**Screening crystals that contain selenium by elastic constant C12: a guide for beginners**

Our question is which of 11 crystals that contain selenium has an elastic constant C12 of 40.2 GPa, allowing a tolerance of 1.0 GPa. We calculate the elastic constant C12 with PET-OMat-S in UPET 0.3.1, one candidate after another.

The volume per atom of each candidate is already known from earlier calculations, and the table below lists it.

| candidate | structure | volume per atom (Å³) |
|---|---|---|
| K5AgSe3 | P-62m | 37.794 |
| Zn3SeS2 | P3m1 | 21.310 |
| Hg8Te3SeS4 | P3m1 | 31.134 |
| MgHg4SeS4 | R3m | 26.905 |
| Cd5HgTe4Se2 | P3m1 | 34.316 |
| Ga2FeSe4 | I-42m | 24.854 |
| CaLa4HgSe8 | I-4 | 26.848 |
| GaCu2AgSe4 | I-42m | 23.013 |
| Zn4CdSe3S2 | R3m | 23.404 |
| Cd6TeSe5 | P3m1 | 30.925 |
| RbBiSe2 | R-3m | 33.040 |

For crystals that contain selenium, earlier results suggest that a larger volume per atom usually goes together with a lower elastic constant C12. This gives us a useful hint about which candidate to try next.

We begin with CaLa4HgSe8, whose elastic constant C12 comes out as 73.3 GPa. The result is too high. Following our rule, we turn to K5AgSe3, which has a larger volume per atom of 37.794 Å³, and obtain 22.7 GPa. A linear estimate from the last two results gives a volume per atom of about 34.008 Å³. The closest remaining candidate is Cd5HgTe4Se2, at 34.316 Å³. The result is 29.7 GPa. Estimate by straight line: volume per atom ≈ 29.099 Å³. Next Cd6TeSe5 (30.925 Å³): 33.1 GPa. To bring the value up toward the target, we pick a crystal with a smaller volume per atom, namely MgHg4SeS4 with 26.905 Å³. It yields 39.6 GPa. So this is the crystal we were looking for, with a result close enough to 40.2 GPa. The search took five runs.